Among 11 films with (001) faces, a crystal with a maximum atomic spin moment of 3.792 μB (tolerance 0.080 μB) was sought. Each candidate was calculated in turn with PBEsol in VASP 6.6.1.

The table below records the density of states near the Fermi level of each candidate, as obtained in earlier calculations.

| candidate | crystal structure | film | DOS within 0.2 eV of the Fermi level (states/eV per atom) |
|---|---|---|---|
| FeCo(001) | Imma | 4.0 Å | 0.8 |
| CoRuSiGe(001) | P2_1 | 14.1 Å | 0.7 |
| CeTe(001) | rock salt | 6.2 Å | 3.9 |
| Co(001) | fcc | 14.0 Å | 1.2 |
| MnO2(001) | rutile | 7.1 Å | 0.6 |
| FeCo2(001) | – | 8 Å, Fe at the surface | 1.0 |
| Co2Si(001) | Pnma | 10.5 Å | 1.0 |
| TaFeO4(001) | P2_1/c | 7.6 Å | 0.2 |
| MnAlGe(001) | – | 12 Å, Al at the surface | 0.5 |
| Ni4Pd(001) | C2/m | 5.3 Å | 1.9 |
| Mn2Fe3(001) | Fmmm | 9.9 Å | 1.4 |

For films with (001) faces, earlier results indicated that the maximum atomic spin moment was mostly smaller where the density of states near the Fermi level was higher. The search made use of this.

The search started with MnO2(001), which gave 2.633 μB. The value was below the target. TaFeO4(001) followed, with a lower density of states near the Fermi level of 0.2 states/eV per atom, and yielded 3.796 μB. This crystal matched the requirement, and the search ended after two runs.